## Search among crystals of space group P3m1 that contain nitrogen for a target density

Candidates are taken from 10 crystals of space group P3m1 that contain nitrogen and calculated one by one with VASP 6.6.1 at the PBE+D3(BJ) level, until one has a density within 0.200 g/cm³ of 5.445 g/cm³. The following table lists the known mean atomic mass of each candidate.

| candidate | mean atomic mass (u) |
|---|---|
| AlB2AsN4 | 22 |
| Al3In3P2N4 | 45 |
| AgBiNF | 87 |
| AuBiNF | 110 |
| Ga3B3PN5 | 29 |
| Ga2PN | 46 |
| GaInAsN | 68 |
| Ga8P3N5 | 45 |
| AlGaPN | 35 |
| CuBiNF | 76 |

The choice of the next candidate follows a trend seen in earlier results for crystals of space group P3m1 that contain nitrogen: a higher mean atomic mass mostly comes with a higher density.

The first candidate is Al3In3P2N4. Its density is 4.915 g/cm³. Too low. Next candidate with a higher mean atomic mass: Ga2PN (46 u), result 5.211 g/cm³. Below target. A candidate with a higher mean atomic mass is taken: GaInAsN, mean atomic mass = 68 u, giving 5.930 g/cm³. The search ended without a match. Based on the results so far and the rule that guided the search, the wanted crystal should have a mean atomic mass between 46 u and 68 u. None of the untried candidates lies in that range. The closest result was that of Ga2PN, at 5.211 g/cm³.